**Finding a crystal with a given effective electron mass among crystals of space group I-42m**

Among 12 crystals of space group I-42m, I searched for one whose effective electron mass is 0.82 mₑ to within 0.08 mₑ. Each candidate was calculated separately with LDA in GPAW. The geometries come from a prior relaxation with PBEsol. Earlier calculations provide the minimum direct gap for all candidates. I list them here.

| candidate | minimum direct gap (eV) |
|---|---|
| Cs3NbO8 | 3.003 |
| Rb2KVO8 | 1.220 |
| SrZrAl2O6 | 2.801 |
| B4Sb2AsP | 0.817 |
| Al4Sb2AsP | 0.594 |
| LiAlCd2Te4 | 1.427 |
| AlCd2AgTe4 | 0.726 |
| Hf3SnO8 | 3.715 |
| HfCu2HgS4 | 0.796 |
| ZrHf3O8 | 4.323 |
| Na3NbO8 | 2.701 |
| NaTi2BiO6 | 2.156 |

Earlier results for crystals of space group I-42m show that those with a larger minimum direct gap mostly have a larger effective electron mass. I use this to guide the choice.

I started with LiAlCd2Te4 and obtained 0.13 mₑ. To bring the value up, I picked NaTi2BiO6, with a larger minimum direct gap (2.156 eV), and got 0.89 mₑ. With this result inside the tolerance, I have found the crystal, after two runs.